Calculations with PBEsol in SIESTA 5.4.2 are used to find the biaxial strain in the (0001) plane at which the density of ZnCd2Hg2Te5 (R3m) equals 6.55 g/cm³ to within 0.01 g/cm³. Within this work, runs are possible at -0.75, 0, +0.75 and +1.5 % and at no other settings.

The first run, at 0 %, gives 6.51 g/cm³.

It is known that stretching a crystal usually lowers its density. With the present value too low, the next run therefore uses −0.75 %, which yields 6.57 g/cm³. Neither of the adjacent settings −0.75 % and 0 % meets the tolerance, although the target of 6.55 g/cm³ lies between their results. The closest result belongs to −0.75 %, with 6.57 g/cm³. A linear estimate between the two puts the crossing at roughly −0.50 %.